The aim is to find which of 10 crystals that contain hydrogen has a density of 5.56 g/cm³, within 0.30 g/cm³, calculating one candidate at a time with LDA in GPAW 26.7.0.

For all candidates the mean atomic mass is known in advance, as the table shows.

```
candidate         mean atomic mass (u)
TaH2 (fluorite)                     61
InH2N (P3m1)                        33
VH2 (fluorite)                      18
LaH2 (fluorite)                     47
Li2PdH4 (I4/mmm)                    18
Li2PtH4 (I4/mmm)                    30
Sr2FeH6 (Fm-3m)                     26
HfH2 (I4/mmm)                       60
ZrH2 (I4/mmm)                       31
NbH2 (fluorite)                     32
```

Guiding the choice is a rule from earlier results for crystals that contain hydrogen: a higher mean atomic mass mostly comes with a higher density. The search begins with NbH2, which gives 7.00 g/cm³. Too high. Next is Sr2FeH6, whose mean atomic mass of 26 u is lower, with a result of 4.10 g/cm³. Joining the last two results by a straight line gives a mean atomic mass of about 29 u. Li2PtH4, with 30 u, is nearest among those left and yields 5.73 g/cm³. That matches 5.56 g/cm³ closely enough, so the search stops after three runs.